## Locating the share of As replaced by Sb that sets the density of Al7As4P3 (C2)

We sought the share of As replaced by Sb at which the density of Al7As4P3 (C2) reaches 3.158 g/cm³, within 0.030 g/cm³, using PBE calculations in Quantum ESPRESSO 7.5. Only the settings 0, 25, 50, 75 and 100 % can be computed.

The first run, at 75 %, gave 3.454 g/cm³. Since one run alone gives no direction and the value was too high, a second run followed at 100 %. It yielded 3.553 g/cm³. From the last two runs, a linear estimate puts the target at about 0 %. The run at the nearest setting, 0 %, yielded 3.087 g/cm³. A straight line through the last two runs reaches the target at about 15 %. The nearest available setting is 25 %, which gave 3.221 g/cm³. No available setting meets the tolerance. The results for 0 % and 25 %, two adjacent settings, lie on either side of 3.158 g/cm³. The better of these is 25 %, giving 3.221 g/cm³. Interpolating linearly between them, the target would be reached at about 13 %.